Which of 14 crystals that contain nitrogen has a shear modulus of 160.0 GPa, within 5.0 GPa? This was determined by calculating the shear modulus of one candidate at a time in UPET 0.3.1 with PET-MAD-S 1.6+D3(BJ). Earlier calculations provide formation energy for all candidates, as summarised below.

```
candidate,structure,formation energy (eV/atom)
CsLaNF,R3m,-2.12
SrCa2SbN,P4/mmm,-1.29
YSc4N5,I4/mmm,-2.21
YScAlN3,P3m1,-1.82
Al10GaBN12,P1,-1.51
CuC2N3,Cmcm,0.28
ZnGeN2,R-3m,0.01
BiSbN2F2,C2/c,-0.86
Y2Sc5N7,C2/m,-2.20
Ba6BiAsN2,Fm-3m,-1.03
Mg3ZnSi2Ge2N8,P1,-1.04
GaIn4N5,R3m,-0.22
Y3Sc2GaN6,Cm,-1.76
YIn2N3,P-3m1,-0.72
```

For crystals that contain nitrogen, earlier results show that a higher formation energy mostly goes with a lower shear modulus. This was used to guide the choice. A first calculation for Mg3ZnSi2Ge2N8 yields 104.0 GPa. To bring the result up, CsLaNF was tried, having a lower formation energy of -2.12 eV/atom. It gives 25.8 GPa. With CsLaNF, the value moved away from the target, which the rule of thumb did not predict. Formation energy therefore does not account for everything, and more candidates are tried. As the result is below the target, YSc4N5 was chosen next for its lower formation energy (-2.21 eV/atom). This gives 158.3 GPa. With the target of 160.0 GPa matched within tolerance, the search ends at this crystal after three runs.